# Finding the biaxial strain in the (100) plane at which Hf6CN3 (Pm) reaches a target density

At which biaxial strain in the (100) plane does the density of Hf6CN3 (Pm) reach 13.918 g/cm³, within 0.030 g/cm³? Calculations with PBEsol in VASP answer this. Runs can only be done at -1.5, -0.75, 0, +0.75 and +1.5 %. Nothing in between is available.

A first run at +1.5 % gives a value of 13.261 g/cm³. The value so far is too low. Since stretching a crystal usually lowers its density, the next run moves to 0 %, which gives 13.577 g/cm³. A straight line through the last two runs reaches the target at about -1.62 %. The nearest available setting is -1.5 %, which gives 13.900 g/cm³. This meets the tolerance, which ends the search after three runs.